# Finding a wanted change in volume per atom among point defects in crystals that contain arsenic

I sought, among 12 point defects in crystals that contain arsenic, a crystal with a change in volume per atom of -1.071 % within 0.100 %. The change in volume per atom was computed with PBEsol in GPAW, one candidate at a time. For each candidate I already have the distance to the site's neighbours from previous calculations, which the following table lists.

```
candidate   crystal structure                                                                defect  mean distance to neighbours (Å)
AlAs              zinc blende                                                              12.5% Sn                             2.63
Al2BAs3                  P3m1                                             P-doped, cell of 24 atoms                             1.97
Al2SbAs                   R3m                                            Pb-doped, cell of 28 atoms                             2.84
Al5GaAsP5                  Cm                                                                 20% S                             2.40
Tl3AsS3                   R3m  Sn-doped, +1.6% biaxial strain in the (0001) plane, cell of 28 atoms                             2.46
AlInAsP                  P3m1                      11.1% Se, +1% biaxial strain in the (0001) plane                             2.63
GaIn3SbAs3               Pmm2                       8.33% Te, +1% biaxial strain in the (001) plane                             2.83
Al4Sb3As                P-43m                                            Zn-doped, cell of 32 atoms                             2.57
In3AsP2                I4/mmm                                                              6.67% Pb                             2.85
RbZn4As3               P4/mmm                                            Sb-doped, cell of 32 atoms                             2.73
CdAs2                  I4_122                                            Au-doped, cell of 24 atoms                             2.58
NaBeAs               P6_3/mmc                                                                25% Cd                             3.01
```

In earlier results for point defects in crystals that contain arsenic, the distance to the site's neighbours and the change in volume per atom have mostly risen together, a larger distance to the site's neighbours going with a larger change in volume per atom. I follow this trend in picking the next candidate.

The first candidate is In3AsP2 with 6.67% Pb, with a change in volume per atom of 0.922 %. Too high. The next choice is therefore Sn-doped Tl3AsS3, with a smaller distance to the site's neighbours of 2.46 Å. Its result is 0.340 %. The result is above the target. Moving to a smaller distance to the site's neighbours, I took P-doped Al2BAs3, at 1.97 Å, which gives -1.066 %. I stop here, since this crystal meets the target of -1.071 %.